Search over share of Zn replaced by Cd for a given lattice parameter b of Zn4SeS3 (Cm)

For Zn4SeS3 (Cm), the lattice parameter b depends on the share of Zn replaced by Cd. Runs with PBEsol in VASP find the share of Zn replaced by Cd that gives 4.18 Å, within 0.02 Å. Calculations can be done at 0, 25, 50, 75 and 100 % and at no other setting.

Run 1 is at 25 %. It gives 3.91 Å.

The value is too low. One run does not show the direction. A second run at 50 % gives 3.97 Å.

The step helped, but more is needed. At 100 %, the run gives 4.17 Å.

The run at 100 % gives 4.17 Å. This meets the target of 4.18 Å. Total: three runs.